For Zr2HfCN2 (C2) I look for the strain along [010] under uniaxial stress that brings the volume per atom to 12.44 Å³ within 0.01 Å³. The runs are PET-OMat-S calculations done in UPET 0.3.1. Calculations can be done at 0, +1.2, +2.4 and +3.6 % and at no other settings.

The first run, at 0 %, gives 12.29 Å³.
Because stretching a crystal usually gives it more volume, a value that is too low tells me which side to search. I choose +2.4 % and obtain 12.44 Å³.
This result lies close enough to 12.44 Å³, and the search ends after two runs.